## Density of ScAuSn (half-Heusler) as a function of share of Sn replaced by Ge

We look for the share of Sn replaced by Ge at which ScAuSn (half-Heusler) has a density of 8.847 g/cm³, within 0.010 g/cm³. The runs use PBEsol in the unnamed code. The calculations are restricted to the settings 0, 25, 50, 75 and 100 %.

Starting at 100 % gives 8.786 g/cm³.
The first run, made at the end of the available range, gave too low a value. This leaves the settings on one side only. Of these, 75 % is next, and it yields 8.848 g/cm³.
The deviation from the target 8.847 g/cm³ is within the tolerance. The search ends here.
The interpolated setting for exactly 8.847 g/cm³ is about 75.4 %.